Target: an electron affinity of 1.832 eV (within 0.100 eV) among 10 films that contain oxygen. Candidates are calculated one at a time with PBE using CP2K. The geometries were relaxed with PBEsol prior to these calculations.

Earlier calculations give the band gap of each candidate, listed below.

```
candidate          crystal structure                     film  band gap (eV)
GaPO4(100)                       I-4                    4.9 Å           3.07
MgTi2O5(001)                    Cmcm                   15.0 Å           2.19
BaSeO3(010)                   P2_1/m                   11.3 Å           3.49
Li2HfO3(010)                    C2/c                   13.4 Å           3.21
Ti2N2O(110)                   Cmc2_1                   15.4 Å           2.06
HfO2(100)                   P4_2/nmc                   10.7 Å           3.88
BiVO4(100)                    P4/nbm                    8.4 Å           1.29
Mg2P2O7(110)                    C2/m                   10.0 Å           4.87
CaAlInO4(11-20)                  R3m                    8.5 Å           1.96
Zr5Si5Se4O16(001)                  –  13 Å, Se at the surface           0.43
```

In earlier results for films that contain oxygen, those whose band gap is larger mostly have a smaller electron affinity. The selection follows this rule, restricted to films that contain oxygen.

Starting with MgTi2O5(001), the calculated electron affinity is 3.925 eV.

Above target, so a larger band gap is needed. HfO2(100), at 3.88 eV, gives 1.864 eV.

The search stops here, since this crystal meets the target. Total: two runs.